**Volume per atom among crystals of space group P-3m1**

Goal: a volume per atom of 17.52 Å³, within 0.80 Å³. Candidates: 14 crystals of space group P-3m1. Method: PBE+D3(BJ) in CP2K, one candidate per run. The table below gives the known mean atomic mass of each candidate.

| candidate | mean atomic mass (u) |
|---|---|
| RbAgBr2 | 88.3 |
| BiTe | 168.3 |
| RbAgI2 | 111.8 |
| Sb2O3 | 58.3 |
| CdAu2GeO4 | 80.4 |
| Al3Ag2 | 59.3 |
| In3Ag2 | 112.0 |
| Ag2Bi3 | 168.5 |
| Bi3Te2Se | 160.2 |
| La2O3 | 65.2 |
| BaMg2P2 | 49.6 |
| BaLi2S2 | 43.1 |
| RbAgCl2 | 66.1 |
| Ca6SeSO4 | 34.6 |

Earlier results for crystals of space group P-3m1 show that a higher mean atomic mass mostly goes with a larger volume per atom. We use this to choose.

Start with Ag2Bi3. The result is 27.12 Å³. This is too high, so we need a lower mean atomic mass. RbAgI2 has 111.8 u. Its result is 36.82 Å³. RbAgI2 went the wrong way, against the rule of thumb. The mean atomic mass alone does not decide the result. We continue. To bring the result down, the search picks a crystal with a lower mean atomic mass: Ca6SeSO4 (34.6 u). It gives 16.92 Å³. This crystal matches the target. The search ends.